Controlling the elastic constant C44 of BN (wurtzite) through the pressure

Calculations with PBEsol in VASP were used to establish the pressure at which BN (wurtzite) attained an elastic constant C44 of 349.51 GPa, with a tolerance of 0.80 GPa. The grid of settings comprised 0, 4, 8 and 16 GPa only.

The first run, at 4 GPa, gave 337.50 GPa. A second run was needed to determine the direction, because the value was too low. At 8 GPa it gave 341.69 GPa.

A straight line through the last two runs reached the target at about 15.5 GPa. The nearest available setting was 16 GPa, which gave 349.70 GPa. The value was within the tolerance, and the search was complete after three runs.